Which of 9 crystals of four elements has a minimum direct gap of 0.39 eV, within 0.08 eV? We calculate the minimum direct gap for one candidate at a time with PBE in GPAW. Before these calculations, all structures had been relaxed with LDA. The table lists the mean atomic mass of each candidate. These values are already known.

```
candidate    structure  mean atomic mass (u)
AlGaSbAs           R3m                    73
Sr2HfPbO6         Amm2                    66
Ba2YGaTe5       Cmc2_1                   119
Ba2HfTiO6       P4/mmm                    60
Sc2AlGaO6        P-6m2                    28
GaBSbAs            R3m                    69
YZn3As2P         P-6m2                    67
Ba2TaBiO6        Fm-3m                    76
Zn3BeCd4Te8         Pm                   105
```

The search relies on a rule for crystals of four elements. From earlier results, those with a higher mean atomic mass mostly show a smaller minimum direct gap.

The search begins with Ba2TaBiO6, which gives 2.53 eV.

The result is above the target. Next is Ba2YGaTe5, whose mean atomic mass is higher, at 119 u. It gives 0.36 eV.

This is the crystal the search looked for.